The aim is to establish, by vdW-DF-C09 calculations in SIESTA, the pressure at which the density of CdSiAsCl (P3m1) equals 4.66 g/cm³ to within 0.03 g/cm³. For this study, calculations are possible at 0, 2, 4 and 6 GPa and at no other setting.

Starting at 0 GPa, the value obtained is 4.14 g/cm³. The value so far is too low. Since pressure raises the density, the next setting is 2 GPa, on the side this indicates. It gives 4.33 g/cm³. On a linear estimate the target lies at roughly 5.5 GPa, so the next run was at 6 GPa. It gives 4.65 g/cm³. This is within tolerance of the target, so the search ends after three runs.